**Mean nearest-neighbour distance of Cs2AgSbCl6 (Fm-3m) as a function of shear strain between [110] and [001]**

The task is to find the shear strain between [110] and [001] at which the mean nearest-neighbour distance of Cs2AgSbCl6 (Fm-3m) reaches 2.844 Å, within 0.001 Å. PBEsol calculations in VASP 6.6.1 provide the answer. We can run calculations only at 0, +1.8, +3.6 and +5.4 %.

A first calculation at +1.8 % returns 2.854 Å. With the value too high and only one run done, we test +5.4 % to find the direction. It returns 2.844 Å. This is close enough to 2.844 Å to meet the tolerance, so no further runs follow.